Calculations with r2SCAN in the unnamed plane-wave code were made one candidate at a time to find which of 11 crystals of space group I-4m2 that contain selenium had a formation energy of -0.643 eV/atom, with a tolerance of 0.040 eV/atom.

The values of the mean atomic mass, known in advance for each candidate, are collected below.

```
candidate    mean atomic mass (u)
Y2CuPSe2                     71.7
ScPbSe2I                    107.4
ZnCd4Te4Se                  110.4
LiIn2BiSe2                  100.6
RbZn2AsSe                    74.0
In2AgBiSe2                  117.4
MgHg4Se5                    122.2
Mg2Zn2CdSe5                  68.7
GeBiSbSe4                   102.8
ZnCd2Se2S                    80.0
Mg2ZnSe2S                    50.7
```

For crystals of space group I-4m2 that contain selenium, earlier work had found that the formation energy tended to be higher when the mean atomic mass was higher. This served as a guide in choosing candidates.

Starting with In2AgBiSe2, the calculation gave -0.324 eV/atom. Since the result was too high, the search moved to LiIn2BiSe2, a crystal with a lower mean atomic mass of 100.6 u. Its value was -0.661 eV/atom. This met the target: LiIn2BiSe2 gave -0.661 eV/atom, and no further candidates were needed.